Which of 10 crystals that contain hafnium has a band gap of 4.2 eV, within 0.2 eV? The band gap is calculated for one candidate at a time with r2SCAN in VASP. For each candidate, the mean nearest-neighbour distance from earlier calculations is as follows.

```
candidate          mean nearest-neighbour distance (Å)
Hf3O (R-3c)                                      2.235
Hf3SnS8 (P2)                                     2.510
HfCd3 (I4/mmm)                                   3.012
ZrHf3S8 (P-42m)                                  2.508
HfMoAs2O2 (C2/m)                                 2.152
Hf3Nb5C8 (Amm2)                                  2.251
HfSnO4 (Pmn2_1)                                  2.067
HfTiMo2Si8 (Pm)                                  2.490
Hf3SnO8 (P-1)                                    2.044
HfC (zinc blende)                                2.174
```

In earlier results for crystals that contain hafnium, those with a larger mean nearest-neighbour distance mostly showed a smaller band gap. Candidates are chosen with this in mind. Starting with HfMoAs2O2, the result is 0.0 eV. To raise the result, Hf3SnO8, with a smaller mean nearest-neighbour distance of 2.044 Å, is calculated next: 4.6 eV. The last two results, joined by a straight line, point to a mean nearest-neighbour distance near 2.053 Å. Among those left, HfSnO4 at 2.067 Å is closest, and it gives 3.1 eV. No untried candidate has a mean nearest-neighbour distance between 2.044 Å and 2.067 Å, the interval in which the sought crystal is expected to lie according to the results so far and the rule guiding the search. The search therefore closed with Hf3SnO8 as the closest case, at 4.6 eV.